# Finding the strain along [0001] under uniaxial stress that gives Ti2GeC (P6_3/mmc) a desired transverse strain

We want to find the strain along [0001] under uniaxial stress at which Ti2GeC (P6_3/mmc) has a transverse strain of 0.205 %, to within 0.040 %, using PBEsol calculations in VASP 6.6.1. Calculations are available only at the following settings: -1.5, -0.75, +0.75 and +1.5 %.

We begin at -1.5 % and obtain 0.408 %. With the result too high, we can rely on a simple physical fact: a crystal that is stretched in one direction usually shrinks across it. The setting that this suggests next is -0.75 %, and it gives 0.203 %. This is close enough to 0.205 % to end the search, which took two runs in total. For reference, an interpolation between the runs gives about -0.757 % for exactly 0.205 %.